Among 11 crystals that contain phosphorus, one with an isotopically pure lattice thermal conductivity at 300 K of 14 W/(m K) is sought, within 1 W/(m K). The isotopically pure lattice thermal conductivity at 300 K comes from PET-MAD-S 1.6 runs in UPET, one candidate after the other.

The table lists the Debye temperature of each candidate, taken from earlier calculations.

```
candidate   structure  elastic Debye temperature (K)
Al2InAsP2        P3m1                          368.7
Al2GaAs2P       I-4m2                          390.9
Sr2PBr           R-3m                          241.8
In5SbAsP3         R3m                          246.9
AlInBP3            Cm                          490.9
GaIn2P3          Imm2                          326.4
In6SbAs3P2       P3m1                          239.1
Al2BAsP2         P3m1                          556.8
AlGa4As2P3        R3m                          386.3
AlIn5As2P4       P3m1                          280.4
Al2Ga2InP5       Imm2                          417.4
```

Earlier results for crystals that contain phosphorus show that those with a higher Debye temperature mostly have a higher isotopically pure lattice thermal conductivity at 300 K. This guides the choice of candidate. The search starts with In5SbAsP3, which gives 12 W/(m K). Too low. Next comes AlIn5As2P4, with a higher Debye temperature of 280.4 K. Result: 14 W/(m K). The result lies within the tolerance, so this is the crystal being sought.